**ZrHfSe4 (single layer): band gap as controlled by strain along the line at right angles to a shortest lattice vector under uniaxial stress**

The aim is to find the strain along the line at right angles to a shortest lattice vector under uniaxial stress at which ZrHfSe4 (single layer) has a band gap of 0.32 eV (tolerance 0.01 eV). Calculations were run with PBEsol in GPAW. The available settings are limited to -1.2, 0, +1.2 and +2.4 %.

Run 1 is at +1.2 % and gives 0.36 eV.

As the result exceeds the target and one run cannot indicate the way to go, a further calculation is done at 0 %, with a result of 0.32 eV. As this is close enough to the target of 0.32 eV, no further runs were needed.